### Adjusting strain along [0001] under uniaxial stress to reach a target maximum zone-centre phonon frequency without LO shift in Al3InN4 (P3m1)

Target for this search: a maximum zone-centre phonon frequency without LO shift of 816.9 cm⁻¹ for Al3InN4 (P3m1), within 1.0 cm⁻¹, set by choosing the strain along [0001] under uniaxial stress. The runs are done with PBEsol in VASP. At present, the calculations can be carried out at -3.6, -2.4, -1.2 and 0 % only.

The first run, at 0 %, gives 806.9 cm⁻¹.
Too low at the extreme setting means the remaining settings are all on one side. The next run uses −2.4 % and returns 820.3 cm⁻¹.
Next, −1.2 % is chosen because it lies between −2.4 % and 0 %, whose results enclose the target. It gives 814.5 cm⁻¹.
Neither −2.4 % nor −1.2 % is close enough, although these neighbouring settings give results on either side of 816.9 cm⁻¹. Of the two, −1.2 % is closer, at 814.5 cm⁻¹. A linear estimate between them reaches the target at roughly −1.7 %.